Runs with PBEsol in Quantum ESPRESSO 7.5 were made to find the strain along [1-100] under uniaxial stress at which Ga2InSbAs2 (P3m1) had a transverse strain of 0.75 %, within 0.07 %. Runs were possible only at the following settings: -2.4, -1.2, +1.2 and +2.4 %.

Starting at -1.2 %, the calculated value was 0.30 %.

At this point the result was too low. It is known that a crystal that is stretched in one direction usually shrinks across it. The search therefore moved to -2.4 %, which gave 0.70 %.

This was within the tolerance of the target, and the search ended after two runs.